The task: find the biaxial strain in the (0001) plane that gives La3ScO6 (R3) a volume per atom of 16.781 Å³, within 0.020 Å³. We use PET-OMAD-S+D3(BJ) in UPET. The available runs use -0.8, 0, +0.8 and +1.6 %, and nothing lies in between.

Starting at 0 %, we find 16.914 Å³.

So far the value is too high. We know that stretching a crystal usually gives it more volume. This points to −0.8 % as the next setting, and it yields 16.788 Å³. This lies within the tolerance, so the search stops after two runs.